### Adjustment of pressure to reach the required lattice parameter a of In4As2PN (P-42m)

For In4As2PN (P-42m), the pressure was sought at which the lattice parameter a equalled 5.699 Å to within 0.002 Å. All runs used PBEsol in VASP 6.6.1. No runs could be made outside the settings 0, 0.5, 1 and 2 GPa.

Run one was done at 0 GPa and gave 5.748 Å. The last result was too high. The next setting, 1 GPa, was chosen on the side indicated by the fact that pressure usually shortens the lattice parameters. It gave 5.722 Å.

A straight-line estimate through the last two results gave roughly 1.88 GPa. Rounded to the nearest available setting, 2 GPa, this yielded 5.698 Å. This satisfied the target value, 5.699 Å, within the tolerance. The search was stopped after three runs.